At what biaxial strain in the (0001) plane does the band gap of AlInO3 (R32) reach 2.964 eV, within 0.020 eV? This is determined by calculations with PBE+D4 in CP2K 2026.2. The crystal structures had been relaxed beforehand with a different method, PBEsol. Runs may be made at -4.5, -3, -1.5 and 0 %. No other settings are possible.

A first run is made at 0 %. It gives 2.534 eV. The first value, obtained at the extreme setting, falls short of the target. Only one side is left open, and the next run, with -3 %, gives 2.873 eV. From a straight line through the last two points, about -3.8 % is expected to meet the target. The nearest setting is -4.5 %, and it gives 2.965 eV. Since this is within the tolerance, the search is closed, having taken three runs in total.